# Search over biaxial strain in the (100) plane for a wanted strain normal to the plane of TaNbRu2 (P4/mmm)

The strain normal to the plane of TaNbRu2 (P4/mmm) is to reach 3.5 % within 0.3 %. The biaxial strain in the (100) plane needed is found by calculations with PBEsol in VASP. Calculations can be run at -3, -1.5, +1.5 and +3 % and at no other settings.

Run 1 at +3 %: -2.2 %.

It is known that a crystal that is stretched in a plane usually gets thinner across it. With the value too low, this favours +1.5 %, which gives -1.2 %.

Still short of the target after a step the right way. At -1.5 %, further on, the result is 1.5 %.

The last two runs, joined by a straight line, put the target near -3.7 %. At -3 %, the closest setting available: 3.5 %.

That matches 3.5 % within tolerance, and the search stops here, after four runs.